**Selecting one of the films that contain boron by its electron affinity**

Calculations with LDA in CP2K 2026.2 are run on 8 films that contain boron, one after the other, until one has an electron affinity of 4.61 eV within 0.08 eV. Relaxation of the structures was done earlier with PBE, not with the method used here.

Earlier calculations give the band gap for each candidate. These values are listed below.

```
candidate        crystal structure    film  band gap (eV)
LaB5C(110)                    P4mm   5.9 Å           0.24
BP(10-10)                 wurtzite   8.3 Å           0.73
AlBN2(11-20)                  P3m1   8.6 Å           2.77
BN(110)                zinc blende  16.7 Å           2.44
LaBO3(010)                  P2_1/m  10.3 Å           3.82
BAs(110)               zinc blende  20.4 Å           0.36
AlBSbAs(11-20)                 R3m   7.8 Å           0.30
AlGaInBSb4(010)                 Cm   8.5 Å           0.80
```

Among films that contain boron, earlier results link a larger band gap to a smaller electron affinity in most cases. We use this to choose.

The search begins with LaB5C(110). The calculated electron affinity is 4.84 eV. To bring the value down, a crystal with a larger band gap is chosen. This is AlGaInBSb4(010) (0.80 eV), which gives 4.18 eV. Drawing a straight line through the last two results gives a band gap near 0.44 eV. Next is BAs(110), with 0.36 eV. It gives 4.87 eV. A linear estimate from the last two results gives a band gap of about 0.53 eV. The closest remaining candidate is BP(10-10) (0.73 eV), which gives 4.67 eV. That is within the tolerance, so this crystal is the one sought. The search took four runs.